For ZnS (wurtzite), we search for the share of Zn replaced by Hg that gives a volume per atom of 22.16 Å³, with a tolerance of 0.30 Å³. The calculations use PBEsol in VASP. You can pick from 0, 25, 50, 75 and 100 %, and no other settings are possible for the runs.

The first setting is 100 %, which gives 25.54 Å³. The first run, at the outermost setting, gave a value that is too high. With that, the search can only move in one direction. Next comes 50 %, with a result of 22.13 Å³. This is within the tolerance of the target, so the search stops here.